Determination of the strain along [0001] under uniaxial stress that gives MoP (WC type) a specified volume per atom

This memo describes a search for the strain along [0001] under uniaxial stress at which MoP (WC type) has a volume per atom of 14.786 Å³, with a tolerance of 0.006 Å³. The calculations use PW91 in SIESTA. Only the following settings can be evaluated: -0.8, 0, +0.8 and +1.6 %.

The search begins at 0 %, which gives 14.706 Å³.

The value so far is too low. Since stretching a crystal usually gives it more volume, the next run uses +0.8 %, which gives 14.744 Å³.

Drawing a straight line through the two most recent results gives an estimate of about +1.68 %. At +1.6 %, the nearest setting available, the value is 14.789 Å³.

The result is close enough to the target, and the search stops after three runs.